I now ask what biaxial strain in the (0001) plane brings the bulk modulus of MgGeN2 (P3m1) to 168 GPa, allowing a tolerance of 3 GPa. To find out, I carried out a series of PBEsol calculations in Quantum ESPRESSO. The available data are limited to the settings -3, -1.5, 0, +1.5 and +3 %.

A first calculation at 0 % yields 138 GPa. This is too low. Since one run does not tell me in which direction to move, I made a second run at -3 %, which gives 167 GPa. With this result inside the tolerance, no further runs are needed. The search took two runs.